### Setting the pressure to reach a chosen lattice parameter a in La3Si2 (P4/mbm)

For La3Si2 (P4/mbm), we search for the pressure that brings the lattice parameter a to 7.708 Å. A result within 0.006 Å counts as a match. The method is LDA, and the program is VASP 6.6.1. The runs are limited to 0, 1, 2, 3 and 4 GPa.

We start at 0 GPa. The result is 7.773 Å. The value so far is too high. We know that pressure usually shortens the lattice parameters. So the next run used 1 GPa. It gave 7.738 Å. A straight line through the last two runs reaches the target at about 1.9 GPa. The nearest setting we can use is 2 GPa. It gives 7.705 Å. That is close enough to the target of 7.708 Å. The search stops here.

Table of all runs, in the order they were carried out:

| pressure (GPa) | a (Å) |
|---|---|
| 0 | 7.773 |
| 1 | 7.738 |
| 2 | 7.705 |